At what share of Te replaced by Se does the band gap of AlAgSiTe4 (I-4) come to 1.51 eV, within 0.04 eV? This is settled by calculations with the unnamed plane-wave code using r2SCAN. In practice this question can only be addressed at 0, 25, 50, 75 and 100 %, since these are the only settings at which runs are possible.

The first run, at 25 %, gives 1.73 eV. Being too high, the value calls for a second run to find the direction, and at 75 % this yields 2.18 eV. Drawing a straight line through the last two points suggests roughly 1 %, so the run is made at the nearest setting, 0 %, which yields 1.51 eV. As this result falls within the tolerance around the target of 1.51 eV, the search stopped at this point.